Which of 15 crystals that contain boron has a maximum zone-centre phonon frequency without LO shift of 521.7 cm⁻¹, within 20.0 cm⁻¹? The maximum zone-centre phonon frequency without LO shift is calculated for one candidate at a time with PBEsol in VASP 6.6.1.

The table below lists the bulk modulus of each candidate, taken from previous calculations.

```
candidate         bulk modulus (GPa)
InB3Sb4 (P-43m)                   79
WB (I4_1/amd)                    362
AlBBiAs (R3m)                     73
AlGaB2N4 (P-42m)                 267
GaB3SbAs3 (Pmm2)                 108
LiSnBO4 (I-4)                     82
GaInBP3 (Imm2)                    95
InB3P4 (P-4m2)                   130
AlB2Sb2P (I-4m2)                  89
Mg3PbB (Pm-3m)                    54
Al2GaBSb4 (Pmm2)                  61
CrB (I4_1/amd)                   322
TaB2 (P6_3/mmc)                  298
GaInB2N4 (P2/m)                  157
B6Sb (R-3m)                      167
```

Among crystals that contain boron, a higher bulk modulus has in earlier results mostly gone together with a higher maximum zone-centre phonon frequency without LO shift. The search makes use of this tendency. Calculation begins with WB, which gives 647.8 cm⁻¹. Since the value exceeds the target, the next candidate has a lower bulk modulus. This is CrB (322 GPa), which yields 839.7 cm⁻¹. CrB does not follow the expected trend: its result lies further from the target. This shows that bulk modulus is not all that counts. The search continues. Being too high, the last result points to a lower bulk modulus. B6Sb, with 167 GPa, is calculated next and gives 980.8 cm⁻¹. Against expectation, B6Sb gives a value further from the target. Bulk modulus evidently does not decide the outcome alone, and the search proceeds. Being too high, the last result points to a lower bulk modulus. Mg3PbB, with 54 GPa, is calculated next and gives 534.7 cm⁻¹. This is the crystal that was sought, and the search ends here.